This section searches for the share of Cu replaced by Au that gives Cu2AgSn (Heusler) a lattice parameter a of 6.674 Å, within 0.020 Å, using PBEsol in VASP. The workflow can run calculations only at 0, 12.5, 50, 75 and 100 %.

A first run at 50 % yields 6.493 Å. The value is too low. With only one run we cannot tell the direction, so we try 100 % next and get 6.683 Å.

The result is within the tolerance, which ends the search. An interpolation between the runs puts the exact value of 6.674 Å at about 97.6 %.